Crystals of four elements: a search by effective hole mass

Goal: an effective hole mass of 1.42 mₑ, within 0.05 mₑ. Candidates: 13 crystals of four elements. Method: PBE in CP2K, one candidate per run. The crystal structures were relaxed beforehand with a different method, PBEsol. Earlier calculations provide the minimum direct gap. The table shows it for each candidate.

```
candidate	structure	minimum direct gap (eV)
ZrTiSn2O6	I4mm	2.29
Al3InAs2P2	R3m	1.78
ZnCdSeS	P3m1	1.22
SiGe2PbO8	Cmmm	0.80
CsRbSn2Cl6	P4/mmm	0.65
LaLuAl2O6	I-42m	3.81
Sr3Zr2TiO9	Cmmm	2.90
YAlGa2N4	P3m1	2.10
Ga3InB2P6	P-4m2	0.42
ZrTiGe2O6	R3m	2.68
YSc2InN4	Cm	0.77
Ta2Sn2Pb4O13	Imm2	1.90
CaZnCd2O4	P3m1	0.51
```

Earlier results for crystals of four elements show that a larger minimum direct gap mostly goes with a larger effective hole mass. We use this to choose.

The first candidate is YAlGa2N4. Its effective hole mass comes out as 0.86 mₑ. Below the target. The next candidate, Sr3Zr2TiO9, has a larger minimum direct gap of 2.90 eV. It gives 1.41 mₑ. So this is the crystal we wanted. It meets 1.42 mₑ.